Matching a wanted net spin moment per atom within films that contain iron

Which of these 11 films that contain iron comes to a net spin moment per atom of 1.282 μB, within 0.030 μB? Each is calculated in turn with PBEsol using GPAW. The candidates and their densities of states near the Fermi level, as found in earlier calculations, are these:

```
candidate	crystal structure	film	DOS within 0.2 eV of the Fermi level (states/eV per atom)
ZnFeNi2(110)	Pmmm	4.1 Å	0.50
TiFe2Sn(110)	Heusler	8.4 Å	1.00
Fe4GeSn3(10-11)	–	8 Å, Ge at the surface	0.89
Fe2As(001)	P4/nmm	5.8 Å	0.73
MnFe(110)	CsCl type	5.9 Å	1.52
Fe7Ru2(111)	–	7 Å, Ru at the surface	1.39
Fe5Co3Ru2(110)	–	10 Å, Ru at the surface	1.04
FeNiF4(010)	Cmmm	13.4 Å	0.78
MnFe2(10-10)	P-3m1	13.6 Å	1.20
Fe2Ni5(100)	C2/m	5.0 Å	1.21
Fe2B(101)	I4/mcm	4.8 Å	0.82
```

For films that contain iron, previous calculations show a trend: the density of states near the Fermi level and the net spin moment per atom mostly rise together. A higher density of states near the Fermi level therefore suggests a larger net spin moment per atom.

1. The first candidate is MnFe(110), with a net spin moment per atom of 1.669 μB.
2. Too high. The next candidate should have a lower density of states near the Fermi level, so we take Fe2Ni5(100) (1.21 states/eV per atom). Its result is 1.292 μB.

This result lies within the tolerance, which identifies the crystal being searched for.